### Reaching a target lattice parameter b in ZrHfSiO6 (P2) by adjusting the pressure

This section asks what pressure brings the lattice parameter b of ZrHfSiO6 (P2) to 6.360 Å. A tolerance of 0.002 Å applies, and the calculations use PBEsol in VASP. Calculations are available only at 0, 0.5, 1, 1.5 and 2 GPa.

The initial run is made at 0 GPa and gives 6.385 Å.
The value so far is too high. It is known that pressure usually shortens the lattice parameters. The next run therefore uses 0.5 GPa, which gives 6.377 Å.
Fitting a straight line through the last two runs suggests about 1.56 GPa. At 1.5 GPa, the nearest available setting, the value is 6.360 Å.
This result is within the tolerance. No further run is needed.

The following table summarizes every run in chronological order.

<table>
<tr><th>pressure (GPa)</th><th>b (Å)</th></tr>
<tr><td>0</td><td>6.385</td></tr>
<tr><td>0.5</td><td>6.377</td></tr>
<tr><td>1.5</td><td>6.360</td></tr>
</table>